The target is a mean nearest-neighbour distance of 2.4074 Å for ZnSiBiP (R3m), with a tolerance of 0.0010 Å. Runs with AM05 in SIESTA are made at different values of the pressure until it is met. No settings other than 0, 0.5, 1, 1.5 and 2 GPa can be run.

The first setting tried is 0.5 GPa. It gives 2.4282 Å. Because pressure usually brings the atoms closer together, the search can respond to a value that is too high in a definite way. It continues with 1.5 GPa. That run gives 2.4140 Å. Drawing a straight line through the two latest points places the target near 1.96 GPa. The run is made at 2 GPa, the nearest available setting, and gives 2.4075 Å. This lies within the tolerance of the target, and the search ends.